Biaxial strain in the (001) plane needed for a target volume per atom in CoNi7 (Fm-3m)

Search over biaxial strain in the (001) plane for CoNi7 (Fm-3m). Goal: volume per atom = 10.84 Å³ within 0.01 Å³. Runs: MACE-MPA-0, MACE. Runs are available only at -1.5, -1, -0.5 and 0 %.

Start at 0 %. Result: 10.94 Å³.

Value so far is too high. Since stretching a crystal usually gives it more volume, the next setting is −0.5 %, which gives 10.89 Å³.

Estimate by straight line: −1.00 %. Next run at −1 %: 10.84 Å³.

This is within the tolerance around the target of 10.84 Å³, so the search ends here after three runs.